Screening crystals that contain silicon for a target maximum zone-centre phonon frequency without LO shift

Which of 15 crystals that contain silicon has a maximum zone-centre phonon frequency without LO shift of 511.6 cm⁻¹, within 20.0 cm⁻¹? Runs with r2SCAN in the unnamed plane-wave code test one candidate at a time. The bulk modulus of every candidate is known from earlier calculations:

```
candidate  structure  bulk modulus (GPa)
HfNbSi2         R-3m               137.5
Mg2SiGeO6         R3               199.2
Y2Sc2Si3       P-6m2                64.9
Si7Sn             Pm                86.3
Ti3SiN2         Amm2               159.2
SrSi2           R-3m                60.6
SiGe2SnO8       Immm               240.3
Si3C           P-4m2               132.4
Si5Sn           P3m1                82.6
TiSiO4          Cmmm               269.1
HfVSi2          Pmmm               145.5
ZnSiAs2        I-42d                76.8
ZrPtRuSi2      I-4m2               206.7
TaNbSi          P3m1               165.0
TiNbSi          P3m1               127.3
```

For crystals that contain silicon, earlier results link bulk modulus and maximum zone-centre phonon frequency without LO shift. A higher bulk modulus mostly comes with a higher maximum zone-centre phonon frequency without LO shift. The choice below follows this.

Run 1 is for ZrPtRuSi2. It gives 545.3 cm⁻¹.

The last result is too high, so the search moves to a lower bulk modulus. Mg2SiGeO6 (199.2 GPa) gives 755.5 cm⁻¹.

The result for Mg2SiGeO6 moved away from the target. This goes against the rule of thumb. So the bulk modulus is not all that counts. The search goes on. We need to come down, so we try a lower bulk modulus: Si3C at 132.4 GPa, which gives 628.3 cm⁻¹.

A straight line through the last two results puts the target at a bulk modulus of about 71.1 GPa. Of the candidates left, ZnSiAs2 comes nearest with 76.8 GPa, and it gives 395.9 cm⁻¹.

A linear estimate places the target near a bulk modulus of 104.5 GPa. The next candidate is Si7Sn (86.3 GPa), the closest of those remaining, with a result of 502.5 cm⁻¹.

This is the crystal we were looking for. No further candidate is needed.